The question was at which pressure the mean nearest-neighbour distance of Ge4Te3Se (C2/m) reached 2.896 Å, within 0.007 Å. We answered it with PET-MAD-S 1.6 calculations in UPET. Runs were possible only at 0, 2, 4 and 8 GPa.

The first run was at 0 GPa. It gave 2.909 Å.

We had a value that was too high. The physics was clear: pressure usually brings the atoms closer together. So 2 GPa came next. Its result was 2.875 Å.

The search ended without a match. 0 GPa and 2 GPa sat next to each other, and the target of 2.896 Å lay between their results. Both missed the tolerance. 0 GPa was closer and gave 2.909 Å. Straight-line interpolation placed the target near 0.8 GPa.